The aim is to find the pressure at which the volume per atom of MnFeNi6 (P4/mmm) reaches 10.83 Å³, within 0.02 Å³. This is determined by calculations with MEAM in LAMMPS. Calculations can be carried out only at the following settings: 0, 2, 4 and 8 GPa.

A first calculation at 0 GPa gives a value of 11.26 Å³. At this stage the result was too high. It is known that pressure lowers the volume per atom. Accordingly, the search moved to 4 GPa, where the calculated value was 11.03 Å³. The straight line through the two most recent points crosses the target at about 7.5 GPa. A run at 8 GPa, the nearest available setting, gives 10.82 Å³. This result lies within the tolerance, and the search ended.